# Finding the thickness of a film with (11-20) faces that gives GaInAs2 (P3m1) the wanted ionisation energy

Using PBEsol in the unnamed code, we look for the thickness of a film with (11-20) faces at which the ionisation energy of GaInAs2 (P3m1) equals 5.28 eV to within 0.02 eV. Keep in mind that calculations are available only at 4.1, 6.2, 8.3 and 10.4 Å, so the answer has to be one of these settings.

We start at 8.3 Å and obtain 5.16 eV. This is too low, and one run does not tell us which way to go. A second run at 4.1 Å gives 5.44 eV.

Since 4.1 Å and 8.3 Å bracket the target, the next run is at 6.2 Å, in between. We obtain 5.27 eV. That is close enough to the target of 5.28 eV, and the search ends after three runs.